A search among crystals that contain zinc for a crystal with a given band gap

The band gap of 13 crystals that contain zinc is to be calculated with PBE in Quantum ESPRESSO 7.5, one candidate at a time, until one meets 1.28 eV within 0.10 eV. The table below gives the formation energy of each candidate, taken from earlier calculations.

```
candidate       structure  formation energy (eV/atom)
ScZn3InO6             R3m                     −1.8855
Zn6Se5S                Cm                     −0.7135
MnZn3               P-6m2                      0.0638
Zn2FeSi           Heusler                      0.3773
Zn6TeSe4S            P3m1                     −0.6508
Zn3Al2GaTl3O12         Cm                     −1.5170
MgZnW2O8               P2                     −2.1652
Li2ZnSi2O6             P2                     −2.3820
MgZnNiAu           P4/mmm                     −0.2921
CaZnRh4O8           F-43m                     −1.1281
MgZnO2               Amm2                     −1.9842
Zn5Hg3O8               Pm                     −0.9123
ZnCrTlFe             P4mm                      0.4884
```

The choice of candidates was guided by earlier results for crystals that contain zinc, in which a higher formation energy mostly came with a smaller band gap. Starting with Zn5Hg3O8, the calculated band gap is 0.00 eV. To raise the result, we choose a crystal with a lower formation energy, MgZnO2 at −1.9842 eV/atom, which gives 1.70 eV. Following a linear estimate of about −1.7194 eV/atom for the formation energy, we choose ScZn3InO6, the closest remaining candidate at −1.8855 eV/atom, and obtain 1.31 eV. The search ends with ScZn3InO6, whose result of 1.31 eV meets the target of 1.28 eV, after three runs.